For GaAs (zinc blende), the question is which strain along [110] under uniaxial stress gives a phonon-limited electron mobility at 300 K of 9017.4 cm²/(V s) within 50.0 cm²/(V s). It is answered with PBEsol calculations, run in Quantum ESPRESSO. For the mobility, the bands were fitted to HSE06 in VASP, and the electron–phonon couplings come from a GGA in Quantum ESPRESSO. For this question the available settings are -1.2, 0, +1.2 and +2.4 %. No other values can be computed.

The search starts at +2.4 %, with a result of 9931.5 cm²/(V s). The first run used a setting at one end of the available range, and its result was too high. Only settings on one side of it remain, so the next run uses 0 %, which gives 9123.5 cm²/(V s).

That step was in the right direction but too small, and the next run is at -1.2 %. It yields 8991.9 cm²/(V s). The target, 9017.4 cm²/(V s), is reached within the tolerance, so the search ends.